Here we search among 12 crystals of space group P-43m for a crystal with a maximum zone-centre phonon frequency without LO shift of 481 cm⁻¹, give or take 10 cm⁻¹. Each candidate is calculated separately with SevenNet-0 in SevenNet 0.13.0. For each candidate we also know the mean nearest-neighbour distance from previous calculations. These values are collected in the following table.

| candidate | mean nearest-neighbour distance (Å) |
|---|---|
| Y4ZnP4O | 2.2834 |
| Y4ZnAs4O | 2.3340 |
| Cu4SO | 1.8773 |
| GaIn3P4 | 2.4780 |
| Al4Sb3As | 2.5842 |
| Be4Te3O | 1.9878 |
| CdNiAu3Se4 | 2.5654 |
| Y4ZnN4O | 2.0615 |
| Be4Se3O | 1.9428 |
| Si5Ge3 | 2.3891 |
| Al4AsP3 | 2.3964 |
| Zn4Cu4AsP3 | 2.4679 |

To choose among the candidates, we rely on earlier results for crystals of space group P-43m. In those, a larger mean nearest-neighbour distance has mostly been accompanied by a lower maximum zone-centre phonon frequency without LO shift.

1. Our first choice is GaIn3P4. Its maximum zone-centre phonon frequency without LO shift turns out to be 310 cm⁻¹.
2. That falls short of the target, so we move to a smaller mean nearest-neighbour distance and calculate Y4ZnP4O (2.2834 Å). The result is 475 cm⁻¹.

Y4ZnP4O meets the target with 475 cm⁻¹, so the search ends after two runs.